## A target bulk modulus among crystals with the zinc-blende structure

Which of 8 crystals with the zinc-blende structure has a bulk modulus of 52 GPa, within 5 GPa? To find out, we calculate the bulk modulus with SevenNet-l3i5 in SevenNet for one candidate after another.

Earlier calculations give the mean nearest-neighbour distance for every candidate, as shown in the following table.

\begin{tabular}{lr}
\hline
candidate & mean nearest-neighbour distance (Å) \\
\hline
GaAs & 2.491 \\
CdO & 2.233 \\
GaN & 1.970 \\
TaC & 2.094 \\
CdSe & 2.689 \\
CdTe & 2.869 \\
BeSe & 2.244 \\
SiGe & 2.422 \\
\hline
\end{tabular}

For crystals with the zinc-blende structure, earlier results suggest that a larger mean nearest-neighbour distance usually comes with a lower bulk modulus, and the search follows this.

Starting with TaC, we obtain 223 GPa.

The value is too high, which points to a larger mean nearest-neighbour distance. The next choice, CdSe at 2.689 Å, yields 45 GPa.

The value lies below the target. The next candidate, SiGe, has a smaller mean nearest-neighbour distance of 2.422 Å and yields 79 GPa.

Since the result exceeds the target, the next choice is GaAs, whose mean nearest-neighbour distance of 2.491 Å is larger. It yields 60 GPa.

No candidate was found. Going by the results collected and the rule used to choose candidates, a crystal that meets the target would have a mean nearest-neighbour distance between 2.491 Å and 2.689 Å. None of the candidates still untried falls there. The best result, 45 GPa, belongs to CdSe.